## Selection by surface energy within films that contain vanadium

A search was undertaken among 10 films that contain vanadium for a surface energy of 2.44 J/m², within 0.10 J/m². Candidates are treated individually, with PBEsol in the unnamed plane-wave code.

The mean nearest-neighbour distance of each candidate is known from earlier calculations and is listed below.

| candidate | crystal structure | film | mean nearest-neighbour distance (Å) |
|---|---|---|---|
| VSbO4(100) | I-4m2 | 3.9 Å | 1.7993 |
| V8Au(100) | I4/mmm | 8.9 Å | 2.4836 |
| NbVN2(110) | Cmc2_1 | 11.8 Å | 2.0724 |
| V2Mn2O7(110) | C2/m | 15.0 Å | 1.7849 |
| VGaC2(11-20) | P3m1 | 5.1 Å | 1.8572 |
| V4W3(101) | I4/mmm | 9.1 Å | 2.5297 |
| VWO4(100) | Cmmm | 13.2 Å | 1.8808 |
| NbVC2(11-20) | P-6m2 | 7.3 Å | 2.0199 |
| VMoC(100) | I-4m2 | 4.2 Å | 2.0676 |
| NbVO5(010) | Cm | 9.2 Å | 1.7394 |

The choice among the candidates draws on earlier results for films that contain vanadium, in which those with a larger mean nearest-neighbour distance mostly also have a higher surface energy. The first candidate is VGaC2(11-20), whose surface energy comes out as 1.51 J/m². The last result is too low, so a crystal with a larger mean nearest-neighbour distance was taken next: VMoC(100), with a mean nearest-neighbour distance of 2.0676 Å. It gave 2.39 J/m². As this agrees with the target of 2.44 J/m², the crystal in question is the one sought, found after two runs.